# Density of BiSbTe3 (P3m1) as a function of strain along [11-20] under uniaxial stress, and where it meets the target

We want to know at which strain along [11-20] under uniaxial stress the density of BiSbTe3 (P3m1) comes to 6.93 g/cm³, give or take 0.01 g/cm³. The calculations were done with r2SCAN+D3(BJ) in VASP. Keep in mind that we can run it at 0, +1.5, +3 and +4.5 %, and at no other setting.

At +1.5 %, the first calculation gave 6.98 g/cm³. The value so far is too high. Since stretching a crystal usually lowers its density, the next setting belongs on the side that corrects this, so I tried +3 %, which gives 6.95 g/cm³. Going by a straight line through the last two points, the target should be reached near +4.0 %. The nearest available setting, +4.5 %, gave 6.93 g/cm³. This result is close enough to 6.93 g/cm³, so no further runs are needed. The search took three runs in total.